The transverse speed of sound of crystals with the cubic Laves structure and the search for a target value

The question was which of 13 crystals with the cubic Laves structure would reach a transverse speed of sound of 2.55 km/s, to within 0.05 km/s. To answer it, the transverse speed of sound was calculated for one candidate after another with PET-OMAD-S, using UPET. Earlier calculations had given the volume per atom for each candidate, as shown in the following table.

```
candidate  volume per atom (Å³)
Au2Bi                    20.818
SrRh2                    18.387
LuRh2                    16.756
CsBi2                    37.059
MgZn2                    15.882
SrPd2                    19.590
MgAl2                    18.558
LuNi2                    14.181
ScNi2                    13.169
CaPd2                    18.335
CaIr2                    17.465
HfMo2                    17.547
HfW2                     17.911
```

Among crystals with the cubic Laves structure, a larger volume per atom had mostly come with a lower transverse speed of sound in earlier results, so this trend was followed when picking candidates. For the first candidate, ScNi2, the transverse speed of sound was 3.20 km/s. Since the result was above the target, I moved to a larger volume per atom and took Au2Bi (20.818 Å³). This gave 1.25 km/s. The last two results, joined by a straight line, pointed to a volume per atom of about 15.719 Å³. The next candidate was therefore MgZn2, with 15.882 Å³, and it gave 2.54 km/s. This matched the target of 2.55 km/s, and the search was stopped.